Tuning the density of Y2ScInN4 (I-4m2) by biaxial strain in the (001) plane

Which biaxial strain in the (001) plane gives Y2ScInN4 (I-4m2) a density of 5.75 g/cm³ within 0.03 g/cm³? Calculations with MACE-MPA-0 in MACE 0.3.16 answer this. No settings other than 0, +1.5, +3 and +4.5 % can be run.

We start at 0 % and obtain 6.05 g/cm³.

The search moves to +1.5 %, because the value is too high and stretching a crystal usually lowers its density. The result there is 5.92 g/cm³.

A linear estimate from the last two points gives about +3.5 %. The closest setting available, +3 %, gives 5.80 g/cm³.

The change was in the right direction but too small, so the next run is at +4.5 %. It gives 5.67 g/cm³.

The search ends without a match. The results at +3 % and +4.5 %, which are neighbours among the available settings, bracket 5.75 g/cm³, yet both fall outside the tolerance. +3 % comes closest, at 5.80 g/cm³. Linear interpolation puts the target near +3.6 %.

The runs, in the order in which they were made:

| strain (%) | density (g/cm³) |
|---|---|
| 0 | 6.05 |
| 1.5 | 5.92 |
| 3 | 5.80 |
| 4.5 | 5.67 |